# IrRu3 (P-3m1): setting the mean nearest-neighbour distance by varying the biaxial strain in the (11-20) plane

For IrRu3 (P-3m1), the biaxial strain in the (11-20) plane is sought at which the mean nearest-neighbour distance comes to 2.668 Å (within 0.004 Å). Calculations with r2SCAN in VASP were used for this. It should be kept in mind that calculations are possible at -2, -1, 0, +1 and +2 % and at no other settings.

The initial run was done at 0 % and yields 2.642 Å. The value so far is too low. Since stretching a crystal usually moves its atoms apart, the next run uses +1 %, which gives 2.658 Å. From a straight line through the two most recent results, the target should be met near +1.6 %. The run was made at +2 %, the nearest possible setting, giving 2.669 Å. With this, the tolerance is satisfied and the search was stopped.